### Adjustment of biaxial strain in the (0001) plane toward a set mean nearest-neighbour distance for HfNbO4 (R-3m)

This search sought the biaxial strain in the (0001) plane giving HfNbO4 (R-3m) a mean nearest-neighbour distance of 2.1555 Å, within 0.0020 Å. All runs used PBEsol with SIESTA. Runs were possible only at -3, -2, -1 and 0 %.

A first calculation at 0 % returned 2.1590 Å. The value so far was too high. Since stretching a crystal usually moves its atoms apart, the next run used -1 %, which gave 2.1498 Å. No setting met the tolerance. The target of 2.1555 Å lay between the results for -1 % and 0 %, two neighbouring settings, but neither result came within the tolerance. The closest was 0 %, at 2.1590 Å. A linear interpolation between the two results reached the target at about -0.4 %.